In this exercise I search 15 films with (10-10) faces for a surface energy of 1.113 J/m², within 0.100 J/m², calculating one candidate at a time with PBE in the unnamed plane-wave code. Earlier calculations give the mean nearest-neighbour distance for each candidate, as listed here.

| candidate | crystal structure | film | mean nearest-neighbour distance (Å) |
|---|---|---|---|
| Al5InN6(10-10) | P31m | 4.8 Å | 1.85 |
| TiNbAl2Ru4(10-10) | R-3m | 3.8 Å | 2.47 |
| VMoN2(10-10) | P6_3/mmc | 4.8 Å | 2.02 |
| Mg2Zn3SnSe3S3(10-10) | P31m | 12.1 Å | 2.43 |
| SiGe2Pb3C6(10-10) | P31m | 5.2 Å | 1.89 |
| MgIn5(10-10) | P-62m | 20.2 Å | 3.23 |
| PdPtSi(10-10) | P-62m | 11.2 Å | 2.43 |
| InN(10-10) | wurtzite | 6.2 Å | 2.09 |
| Ti3CN2(10-10) | P-3m1 | 5.2 Å | 1.93 |
| TlBiTe2(10-10) | R-3m | 7.9 Å | 3.04 |
| CrSb(10-10) | NiAs type | 3.5 Å | 2.68 |
| Ba4CdHgSn2(10-10) | R-3m | 5.2 Å | 3.43 |
| NiAu(10-10) | R-3m | 5.7 Å | 2.54 |
| Sc2VN3(10-10) | P-3m1 | 5.3 Å | 2.00 |
| CoRh(10-10) | R-3m | 4.6 Å | 2.46 |

Earlier results for films with (10-10) faces show that those with a larger mean nearest-neighbour distance mostly have a lower surface energy. I use this to choose the next candidate. Starting with Ba4CdHgSn2(10-10), I find 0.481 J/m². Since the value is too low, I move to TlBiTe2(10-10), whose mean nearest-neighbour distance is smaller at 3.04 Å. The result is 0.272 J/m². The result for TlBiTe2(10-10) moved away from the target, against the rule of thumb, so mean nearest-neighbour distance is not all that counts. I continue the search. Since the value is too low, I move to NiAu(10-10), whose mean nearest-neighbour distance is smaller at 2.54 Å. The result is 1.085 J/m². I have found my crystal. NiAu(10-10) comes to 1.085 J/m², after three runs in total.